This section seeks the share of O replaced by S that brings the maximum zone-centre vibration frequency of MgZn4O5 (Imm2) to 566.1 cm⁻¹, within 10.0 cm⁻¹. The calculations are done with PBEsol in the unnamed code. Within this work, runs are possible at 0, 40, 60, 80 and 100 % and at no other settings.

Starting at 80 %, the calculation gives 454.8 cm⁻¹. Since the value is too low and one run alone cannot show the direction, a second run follows at 40 %, giving 532.8 cm⁻¹. The direction was right but the step too small, so the run continues further at 0 %, which yields 566.0 cm⁻¹. This is within the tolerance, so the search ends here.

In the table below, the runs described above appear in the order in which they were carried out.

```
share replaced (%)  max. vibration at Γ (cm⁻¹)
80                                       454.8
40                                       532.8
0                                        566.0
```